# Finding the pressure that gives Ti3CrCN3 (Cm) the right mean nearest-neighbour distance

To settle which pressure yields a mean nearest-neighbour distance of 2.0690 Å for Ti3CrCN3 (Cm), within 0.0006 Å, a series of r2SCAN calculations was run in the unnamed code. Because runs can only be performed at 0, 1.5, 3, 4.5 and 6 GPa, the question comes down to choosing among these settings.

At 3 GPa, the opening run comes out at 2.0717 Å. It is known that pressure usually brings the atoms closer together. Since the value found so far is too high, the search shifts accordingly to 6 GPa, where the result is 2.0659 Å. Fitting a straight line to the last two points puts the target near 4.4 GPa. At 4.5 GPa, the nearest setting available, the result is 2.0692 Å. The result sits close enough to the target to count as a hit, and the search finishes after three runs.